Using r2SCAN in VASP, I looked for the share of Zn replaced by Cd that brings the band gap of ZnO (wurtzite) to 0.22 eV, to within 0.02 eV. I should say that runs are possible at 0, 33.3, 66.7, 83.3 and 100 % and at nothing in between.

The first run was at 33.3 %, with a result of 0.67 eV. That is too high, and from one run alone it isn't clear which way to go, so the second run was at 83.3 %. It gave 0.22 eV. This result is close enough to 0.22 eV, so no further runs are needed. The search took two runs in total.